### How we set the strain normal to the plane of Ir (fcc) by changing the biaxial strain in the (001) plane

The question was at which biaxial strain in the (001) plane the strain normal to the plane of Ir (fcc) would reach 1.237 %, within 0.200 %, and we answered it with optB86b-vdW calculations in VASP 6.6.1. Only the settings -3, -1.5, +1.5 and +3 % are admissible for the calculations.

At +3 %, the starting point, the calculation gave -2.339 %. At this point the value was too low. We knew that a crystal that is stretched in a plane usually gets thinner across it, so we moved to +1.5 %, which gave -1.170 %.

A straight line through the last two runs reached the target at about -1.6 %. The nearest setting available was -1.5 %, and it gave 1.199 %. This was close enough to 1.237 %, so no further runs were needed.